## Tuning the mean nearest-neighbour distance of Sr2ZrHfO6 (P4/mbm) by biaxial strain in the (001) plane

Using PBE in VASP, I searched for the biaxial strain in the (001) plane at which Sr2ZrHfO6 (P4/mbm) has a mean nearest-neighbour distance of 2.2060 Å, within 0.0020 Å. The answer has to come from runs at -2.4, -1.2, 0, +1.2 and +2.4 %, as I cannot run at any other setting.

A first calculation at 0 % gives 2.1987 Å. The current value is too low. From physics, stretching a crystal usually moves its atoms apart. The next setting is therefore +2.4 %, and there the value is 2.2123 Å. A straight line through the last two runs reaches the target at about +1.3 %. The nearest setting available is +1.2 %, which gives 2.2050 Å. The result meets the target of 2.2060 Å within the tolerance, so the search ends after three runs.

For reference, I give every run in the table below, in the order of calculation.

| strain (%) | mean nearest-neighbour distance (Å) |
|---|---|
| 0 | 2.1987 |
| 2.4 | 2.2123 |
| 1.2 | 2.2050 |